# Memo: which of the films with (010) faces meets the wanted electron affinity

I want to find which of the 14 films with (010) faces reaches an electron affinity of 4.047 eV, within 0.100 eV. To answer this I calculate one candidate at a time with LDA in GPAW 26.7.0. Structural relaxation was done separately, with PBEsol, before the calculations reported here. For each candidate, the band gap is known from earlier calculations:

```
candidate,crystal structure,film,band gap (eV)
SrSnS3(010),Pnma,5.8 Å,1.41
Ga3InSb2AsP(010),Cm,8.4 Å,0.90
In2SbAs(010),Cm,13.4 Å,0.50
Al3InAs4(010),Cm,8.2 Å,1.13
Al3SbAsP(010),Cm,6.1 Å,0.17
AlBAsN(010),Cm,5.3 Å,1.26
SrF2(010),Pnma,7.5 Å,6.18
Bi2Se3(010),Pnma,8.2 Å,1.15
MgSnO2(010),P2_1/m,7.0 Å,1.70
KClO3(010),–,"8 Å, O at the surface",4.95
BiSI(010),Pnma,8.3 Å,1.84
NaHO(010),P2_1/m,5.1 Å,2.45
InI(010),Cmcm,6.2 Å,2.03
K3Se2Cl3O7(010),–,"8 Å, Se at the surface",2.32
```

Earlier results for films with (010) faces show that those with a larger band gap mostly have a smaller electron affinity. This relation guides the choice among the candidates.

Starting with K3Se2Cl3O7(010), I obtain an electron affinity of 3.649 eV.

Below the target, so next comes MgSnO2(010), whose band gap is smaller at 1.70 eV. It gives 3.213 eV.

The rule of thumb fails for MgSnO2(010), whose result is further from the target. I note that band gap is not decisive and go on. Since the result is below the target, I picked a crystal with a smaller band gap: In2SbAs(010), at 0.50 eV. It gives 4.248 eV.

Linear estimate from the last two results: a band gap of about 0.73 eV. Nearest remaining candidate: Ga3InSb2AsP(010), with 0.90 eV. Result: 4.032 eV.

The result meets the target value 4.047 eV, so this is the crystal I was looking for.